Screening crystals that contain phosphorus for a target shear modulus

This brief records a search among 10 crystals that contain phosphorus for a shear modulus of 46.51 GPa (tolerance 2.00 GPa). Each candidate is calculated in turn with UPET at the PET-OMat-S level. For each candidate, the formation energy has already been calculated. These values are as follows.

| candidate | structure | formation energy (eV/atom) |
|---|---|---|
| Al6SbP5 | P3m1 | -0.5028 |
| TaNbMoP3 | P3m1 | -0.8452 |
| Al5GaSbP5 | Cm | -0.4844 |
| Al6Sb4AsP | Pm | -0.2420 |
| TiSnP2N6 | Imm2 | -0.4450 |
| Al6AsP5 | Pmm2 | -0.6013 |
| LiPSe2 | C2/m | -0.5019 |
| ZnGeAsP | R3m | -0.0758 |
| BeGeAsP | Pm | -0.1666 |
| CaP2C | R-3m | -0.0715 |

Among crystals that contain phosphorus, a higher formation energy has in earlier results mostly gone together with a lower shear modulus. The search makes use of this tendency.

The first candidate is Al5GaSbP5, with a shear modulus of 41.23 GPa. The last value being too low, Al6SbP5 follows, with a lower formation energy of -0.5028 eV/atom. It returns 40.10 GPa. For Al6SbP5, the result departs from the target despite the trend, which indicates that factors other than formation energy play a part. The search goes on. Being too low, the last result points to a lower formation energy. Al6AsP5, with -0.6013 eV/atom, is calculated next and gives 45.82 GPa. With this result inside the tolerance, the crystal is identified and the search stops.